Looking through crystals of two elements for a given minimum direct gap

Which of these 12 crystals of two elements has a minimum direct gap of 0.802 eV, within 0.200 eV? The minimum direct gap is calculated for one candidate at a time with BLYP in VASP 6.6.1.

For reference, the table below gives the volume per atom of the candidates, taken from earlier calculations.

| candidate | structure | volume per atom (Å³) |
|---|---|---|
| MgO | CsCl type | 9.50 |
| BN | zinc blende | 6.06 |
| MgO | R-3m | 9.80 |
| MgO | zinc blende | 12.40 |
| AlP | wurtzite | 21.54 |
| SiGe | Pmma | 23.21 |
| SnO2 | rutile | 13.01 |
| SiO2 | rutile | 8.24 |
| SiGe | zinc blende | 23.24 |
| Li2O | antifluorite | 8.38 |
| LiCl | rock salt | 17.82 |
| GeO2 | rutile | 10.10 |

In earlier results for crystals of two elements, the minimum direct gap was mostly smaller where the volume per atom was larger. This helps decide which candidate to try.

The search opens with MgO (CsCl type), whose minimum direct gap is 3.373 eV. Since the result is too high, we turn to LiCl, which has a larger volume per atom (17.82 Å³). It gives 6.164 eV. Against the rule of thumb, LiCl ends up further from the target. The volume per atom is not the only thing that matters here. Since the result is too high, we turn to SiGe (zinc blende), which has a larger volume per atom (23.24 Å³). It gives 0.678 eV. That matches 0.802 eV within the tolerance, so this is our crystal.